### Biaxial strain in the (001) plane needed for a chosen volume per atom in Mg2Zn5O7 (Cm)

At which biaxial strain in the (001) plane does the volume per atom of Mg2Zn5O7 (Cm) reach 12.548 Å³, within 0.030 Å³? We answer this with SevenNet-0 calculations in SevenNet. We can only run the calculations at -2.4, -1.2, 0, +1.2 and +2.4 %.

At 0 %, the first run gives 12.383 Å³. The value so far is too low. Since stretching a crystal usually gives it more volume, the next setting is +2.4 %. It gives 12.732 Å³. A straight line through the last two points gives about +1.1 %. The nearest available setting is +1.2 %. It yields 12.555 Å³. That is close enough to 12.548 Å³. The search stops after three runs.